### The strain along [0001] under uniaxial stress needed for a given uniaxial stress of Mg4MnO5 (R-3m)

The aim is a uniaxial stress of -4.5 GPa for Mg4MnO5 (R-3m), within 0.5 GPa, by changing the strain along [0001] under uniaxial stress. Each setting was calculated with PBE, using VASP. Since the calculations can only be done at -1.6, -0.8, +0.8 and +1.6 %, the question really comes down to which of these settings gets closest.

At -0.8 %, the starting point, the result is -2.3 GPa. The current result is too high, and more stretching needs more tensile stress. Putting those two together, the next setting to try was -1.6 %. It gave -4.7 GPa. That is close enough to -4.5 GPa, so no further runs were needed.